I wanted the pressure at which Mg2SiO4 (I4/mmm) has a density of 3.535 g/cm³, to within 0.009 g/cm³. To find it, I ran rigid-ion Morse in LAMMPS. I have 0, 2.5, 5 and 10 GPa to choose from when setting up runs, and nothing in between.

I started at 0 GPa, which gives 3.491 g/cm³. The result so far is too low. Since pressure raises the density, I moved to 2.5 GPa, which gives 3.538 g/cm³. The target of 3.535 g/cm³ is met within the tolerance, and the search stops.